Screening crystals that contain ruthenium for a set value of longitudinal speed of sound

This search runs through 16 crystals that contain ruthenium to find a longitudinal speed of sound of 5.790 km/s, allowing 0.090 km/s. Calculations with r2SCAN in the unnamed plane-wave code are done for one crystal at a time.

The mean atomic mass of each candidate is already known and is listed below.

| candidate | mean atomic mass (u) |
|---|---|
| RuPbO3 (cubic perovskite) | 71 |
| HfPdRuSi2 (I-4m2) | 88 |
| TiTaRu2 (P4/mmm) | 108 |
| RuWMo2 (Heusler) | 119 |
| RuGe2 (I4/mcm) | 82 |
| Ta3GaRu2 (P4/mmm) | 136 |
| Ru2SiGe (P4/mmm) | 76 |
| Sr2FeRuO6 (Fm-3m) | 43 |
| GaRu (CsCl type) | 85 |
| NiAgRu2 (P4/mmm) | 92 |
| FeRuS4 (P2/m) | 48 |
| CuPtIrRu (P3m1) | 138 |
| Al4Co2AgRu (I4/mmm) | 54 |
| Al2Ru (Pnma) | 52 |
| VRu3 (Cu3Au type) | 89 |
| HfRuN (P3m1) | 98 |

The choice is guided by earlier results for crystals that contain ruthenium. In these, a higher mean atomic mass mostly accompanies a lower longitudinal speed of sound.

For the first candidate, VRu3, the calculated longitudinal speed of sound is 6.723 km/s. This is too high, so a crystal with a higher mean atomic mass is next: RuWMo2, with 119 u. It gives 5.708 km/s. This crystal is the one sought, and the search ends.